**Crystals that contain potassium: a search by minimum direct gap**

The candidates are 11 crystals that contain potassium. The goal is a minimum direct gap of 1.572 eV, within 0.100 eV. We calculate the minimum direct gap of one candidate after another, with LDA (VWN) in FLEUR. The crystal structures were relaxed beforehand with a different method, PBE.

Each candidate's mean atomic mass is known in advance. It is given below.

```json
[
  {"candidate": "KCdF3 (cubic perovskite)", "mean atomic mass (u)": 42},
  {"candidate": "KYF4 (R-3m)", "mean atomic mass (u)": 34},
  {"candidate": "KAgIBr (R3m)", "mean atomic mass (u)": 88},
  {"candidate": "K2BrCl (R-3m)", "mean atomic mass (u)": 48},
  {"candidate": "KScO2 (R-3m)", "mean atomic mass (u)": 29},
  {"candidate": "KHgBr3 (R3c)", "mean atomic mass (u)": 96},
  {"candidate": "K3BrCl2 (P-3m1)", "mean atomic mass (u)": 45},
  {"candidate": "KNbO3 (Amm2)", "mean atomic mass (u)": 36},
  {"candidate": "KHfAsCl2 (P-6m2)", "mean atomic mass (u)": 73},
  {"candidate": "KNbO3 (R3m)", "mean atomic mass (u)": 36},
  {"candidate": "KBiS2 (R-3m)", "mean atomic mass (u)": 78}
]
```

We choose by mean atomic mass. For crystals that contain potassium, a higher mean atomic mass has mostly gone with a smaller minimum direct gap. KScO2 is calculated first. Its minimum direct gap is 3.972 eV. The result is above the target. We pick a crystal with a higher mean atomic mass. This is K2BrCl, at 48 u. It gives 4.063 eV. K2BrCl went the wrong way, against the rule of thumb. The mean atomic mass alone does not decide the result. We continue. Because the value is too high, the search turns to KBiS2, which has a higher mean atomic mass (78 u). The calculation gives 1.622 eV. This crystal fits. The search stops here.